Finding the strain along [11-20] under uniaxial stress that gives FeNi3 (R-3m) a chosen uniaxial stress

Using EAM in LAMMPS 22 Jul 2025, I searched for the strain along [11-20] under uniaxial stress at which FeNi3 (R-3m) has a uniaxial stress of 1.9 GPa, with a tolerance of 0.4 GPa. In practice, runs were possible at the following settings and no others: -2, -1, +1 and +2 %.

The first run, at -2 %, gives -4.5 GPa. It is known that more stretching needs more tensile stress. As the result up to this point was too low, this pointed towards +1 %, which gave 1.6 GPa. With 1.6 GPa at +1 %, the target is met, and two runs were needed altogether.